We want to find the biaxial strain in its plane at which GeSnTe2 (single layer) has a band gap of 0.817 eV, to within 0.020 eV. The calculations are done with LDA in VASP. No settings other than 0, +1, +2 and +4 % can be used for a run.

The starting point is 0 %, with a result of 0.625 eV. The first run used a setting at one end of the available range, and its result came out too low. Only settings on one side are left to try, so the next run uses +2 %. It gives 0.819 eV. Since this value is within the tolerance, we stop here, after two runs. An interpolation between the runs places the exact value of 0.817 eV at about +1.98 %.